### The band gap of crystals of space group R-3c: locating a target value

Calculations with WC in SIESTA are used to search 9 crystals of space group R-3c for one with a band gap of 5.03 eV, within 0.20 eV. Only one candidate is calculated at a time. The mean atomic mass of each candidate is already known and is listed below.

| candidate | mean atomic mass (u) |
|---|---|
| NbCuO3 | 40.9 |
| ZnCO3 | 25.1 |
| Ga2Se3 | 75.3 |
| MgCO3 | 16.9 |
| CuPd2Sn3 | 105.4 |
| Li2I3 | 78.9 |
| CuAu2Sn3 | 135.6 |
| ScAlO3 | 24.0 |
| Al2S3 | 30.0 |

Earlier results for crystals of space group R-3c show that those with a higher mean atomic mass mostly have a smaller band gap. This is used to guide the choice of the next candidate. The first candidate chosen is Al2S3. Its band gap is calculated as 2.37 eV. A value below the target calls for a crystal with a lower mean atomic mass. The choice falls on ScAlO3 (24.0 u), which yields 3.98 eV. As the result is too low, MgCO3 is taken next, its mean atomic mass of 16.9 u being lower. The calculation gives 4.90 eV. This crystal meets the target within the tolerance, and no further candidates are examined after three runs.